Our question concerns BaSnO3 (cubic perovskite): what biaxial strain in the (001) plane brings its minimum direct gap to 1.847 eV, give or take 0.010 eV? To find out, we run SCAN calculations in VASP. The calculations in this exercise can only be run at the following settings: -0.5, 0, +0.5 and +1 %.

We begin with a run at +1 %, which gives 1.757 eV. Run one took an extreme setting and fell short. Settings on one side are all that is left. Trying +0.5 % gives 1.851 eV. This lies within the tolerance of the target, so the search ends here.